The target is an in-plane stress of -1.7 GPa for Sr2Ti3PbO9 (P4/mmm), within 0.3 GPa, and the setting to be found is the biaxial strain in the (001) plane. All runs use PBE in VASP. Calculations can be run only at the following settings: -1, -0.5, +0.5 and +1 %.

The search begins at +1 %. The result is 3.2 GPa. With the result too high, the choice of the next setting follows from the fact that more stretching needs more tensile stress. Running +0.5 % gives 1.6 GPa. The straight line through the last two points crosses the target at about -0.53 %. Running at -0.5 %, the closest available setting, gives -1.7 GPa. This meets the tolerance, and no further runs are needed.